Adjustment of pressure to obtain a given minimum direct gap in Al2BN3 (P3m1)

At which pressure does the minimum direct gap of Al2BN3 (P3m1) come to 6.019 eV, within a tolerance of 0.020 eV? This is established through calculations with HSE06@PBE using GPAW 26.7.0. The calculations rest on crystal structures obtained beforehand by relaxation with r2SCAN. For this purpose, computations are limited to the values 0, 2, 4, 6 and 8 GPa.

A first calculation is carried out at 6 GPa and returns 6.187 eV. The result lies above the target. Since one run alone does not show which way to go, a further calculation follows at 2 GPa. It yields 6.011 eV. This value lies within the tolerance, and the search concludes. An interpolation between the runs indicates that exactly 6.019 eV corresponds to about 2.18 GPa.